### Selecting from crystals of space group C222_1 by mean nearest-neighbour distance

The question is which of 10 crystals of space group C222_1 has a mean nearest-neighbour distance of 2.4843 Å. A tolerance of 0.0400 Å is allowed. Each candidate is calculated one at a time with PET-OMat-S in UPET 0.3.1.

The following table shows the mean atomic mass for each candidate. These values are known in advance.

```
candidate,mean atomic mass (u)
TiVW2N2,82.4
SiO2,20.0
Ga2InN3,49.4
SiS2,30.7
SnPb3C2,127.4
BaTiO3,46.6
K4ZnBi2,91.4
SiSe2,62.0
SnO2,50.2
YGaSb2,100.5
```

Earlier results for crystals of space group C222_1 show a pattern. Those with a higher mean atomic mass mostly have a larger mean nearest-neighbour distance. This guides the choice.

1. First candidate: Ga2InN3, with a mean nearest-neighbour distance of 2.0090 Å.
2. Too low. The next candidate needs a higher mean atomic mass. We take TiVW2N2, at 82.4 u. The result is 2.0384 Å.
3. The result lies below the target. So we move to a higher mean atomic mass. SnPb3C2, with 127.4 u, gives 2.4663 Å.

That is the crystal we wanted. The search took three runs.